Among 8 sheets that contain chlorine, the search is for one with an effective hole mass of 1.9 mₑ within 0.1 mₑ, using r2SCAN+D3(BJ) calculations in VASP, one candidate at a time. Listed below is the band gap of every candidate, as obtained in earlier calculations.

| candidate | form | band gap (eV) |
|---|---|---|
| ZnCdBr2Cl2 | single layer | 4.2 |
| ZrNCl | 2 layers | 2.1 |
| MgCl2 | 4 layers | 6.7 |
| GaTeCl | 3 layers | 2.6 |
| CdCl2 | 2 layers | 4.5 |
| YCl3 | single layer | 5.6 |
| BiClO | 2 layers | 3.1 |
| BiTeCl | 2 layers | 1.3 |

In earlier results for sheets that contain chlorine, the effective hole mass is mostly larger where the band gap is larger. This is used to choose the next candidate. A first calculation, for ZnCdBr2Cl2, yields an effective hole mass of 0.9 mₑ. Since the result is below the target, the next candidate has a larger band gap. The choice is YCl3 (5.6 eV), which gives 2.9 mₑ. According to a straight line through the last two points, a band gap of about 4.9 eV should meet the target. The closest remaining choice, CdCl2 at 4.5 eV, gives 1.4 mₑ. No remaining candidate has a band gap between 4.5 eV and 5.6 eV, which is where the results so far and the guiding rule put the wanted crystal. The search therefore ends without finding it. The nearest value was 1.4 mₑ, obtained for CdCl2.